The question is which biaxial strain in the (110) plane brings the mean nearest-neighbour distance of TiVBe4 (F-43m) to 2.329 Å, within 0.001 Å. Each run uses CHGNet 0.3.0 in the chgnet package. Runs can be made at 0, +0.8, +1.6 and +2.4 % and at no other settings.

The search starts at +0.8 % and gets 2.332 Å. Too high so far. With a single run the direction is unknown, so +2.4 % is tried next: 2.324 Å. A linear estimate from the last two runs puts the target near +1.40 %. The closest setting, +1.6 %, yields 2.329 Å. That meets the target of 2.329 Å within tolerance. The search stops here, after three runs.